A maximum zone-centre phonon frequency without LO shift of 212.67 cm⁻¹, within 20.00 cm⁻¹, is wanted from one of 10 crystals that contain tin. Calculations with SevenNet-l3i5 in SevenNet test the candidates one after another.

Each candidate's volume per atom, taken from earlier calculations:

```
candidate           volume per atom (Å³)
Ba3HfSn2O9 (Cmmm)                  14.73
Ba2SrSn3O9 (P-3m1)                 14.42
Sc2SnPbO6 (Pmm2)                   16.02
ZnSn2PbO4 (I4mm)                   18.61
AuHgSn8 (C222)                     27.57
In2CuSn2 (C2/c)                    24.32
Sn6Se5S (P2/m)                     27.31
In2NiPdSn4 (P-3m1)                 24.01
Cu2AuSn (F-43m)                    16.53
MgZnSnO4 (Imma)                    11.86
```

For crystals that contain tin, earlier results show that a larger volume per atom mostly goes with a lower maximum zone-centre phonon frequency without LO shift. This guides the choice.

1. We start with Sc2SnPbO6, which gives 612.35 cm⁻¹.
2. That is too high. So we take a crystal with a larger volume per atom: In2CuSn2, at 24.32 Å³. It gives 143.10 cm⁻¹.
3. The last two results, joined by a straight line, point to a volume per atom of about 23.09 Å³. Nearest among the remaining crystals is In2NiPdSn4, with 24.01 Å³. Its result is 176.71 cm⁻¹.
4. Since the value is too low, the next candidate has a smaller volume per atom. That is ZnSn2PbO4, with 18.61 Å³. Its result is 455.74 cm⁻¹.

No crystal was found. Judging by the results and the search rule, the wanted volume per atom lies between 18.61 Å³ and 24.01 Å³. Every untried candidate falls outside this window. The nearest value came from In2NiPdSn4, with 176.71 cm⁻¹.